**Formation energy as a selection criterion within crystals of space group R3**

Among 10 crystals of space group R3, which has a formation energy of -2.7464 eV/atom, within 0.0900 eV/atom? To find out, we calculated the formation energy of one candidate at a time with LDA in SIESTA.

For each candidate, the mean nearest-neighbour distance is already known from earlier calculations, as listed below.

| candidate | mean nearest-neighbour distance (Å) |
|---|---|
| Sc2GaInO6 | 2.00 |
| Sc2GaInSe6 | 2.61 |
| Sc2GaInS6 | 2.47 |
| InBSb2 | 2.26 |
| Co6NiPtSi8 | 2.30 |
| AlIn3O6 | 1.98 |
| LiTaNbAgO6 | 1.97 |
| ScAlIn2O6 | 1.97 |
| LiTa2AgO6 | 1.98 |
| Al3GaO6 | 1.86 |

Among crystals of space group R3, a larger mean nearest-neighbour distance mostly goes with a higher formation energy, according to earlier results. This guides which candidate to try next. For the first candidate, Sc2GaInSe6, the calculation yields a formation energy of -1.0760 eV/atom. This is too high, so the next candidate should have a smaller mean nearest-neighbour distance. We chose InBSb2, with a mean nearest-neighbour distance of 2.26 Å, which gives 0.3672 eV/atom. Here the rule of thumb does not hold: InBSb2 moves the result away from the target. Other factors besides the mean nearest-neighbour distance evidently matter, and the search continues. Since the result is too high, we moved to a smaller mean nearest-neighbour distance and calculated Al3GaO6 (1.86 Å), obtaining -3.3087 eV/atom. Too low a value calls for a larger mean nearest-neighbour distance. The next candidate is AlIn3O6, at 1.98 Å, and it gives -2.2717 eV/atom. Since the result is too high, we moved to a smaller mean nearest-neighbour distance and calculated LiTaNbAgO6 (1.97 Å), obtaining -2.6599 eV/atom. With this result, the crystal is identified after five runs.